At which pressure does TaNbMo2S8 (P-6m2) attain a density of 5.92 g/cm³, within 0.02 g/cm³? The question was addressed by a series of PBE+D3(BJ) calculations in GPAW. Runs can be carried out at 0, 1, 2 and 4 GPa and at no other settings.

The first setting tested was 0 GPa, giving 5.56 g/cm³. As the result is too low and pressure raises the density, the search was moved accordingly. With 2 GPa, 5.75 g/cm³ was obtained. Joining the last two results by a straight line puts the target at roughly 3.8 GPa. At 4 GPa, the nearest available setting, the result was 5.91 g/cm³. The target of 5.92 g/cm³ is thereby met within the tolerance, and the search was stopped.

For reference, the runs described above are tabulated below in order of execution.

```
pressure (GPa)  density (g/cm³)
0                          5.56
2                          5.75
4                          5.91
```